### Setting the density of Ni2Pt2Si3Ge (Pm) by biaxial strain in the (001) plane

The density of Ni2Pt2Si3Ge (Pm) depends on the biaxial strain in the (001) plane. Target: 9.895 g/cm³, tolerance 0.010 g/cm³. Each run is a PET-OMat-S calculation in UPET. The calculations cover -1.6, -0.8, 0, +0.8 and +1.6 %. No other settings are available.

Run 1 at 0 % gives 9.746 g/cm³. It is known that stretching a crystal usually lowers its density. The value is too low, so -1.6 % is the next setting. It gives 9.890 g/cm³. The run at -1.6 % gives 9.890 g/cm³. This is within tolerance. Done in two runs.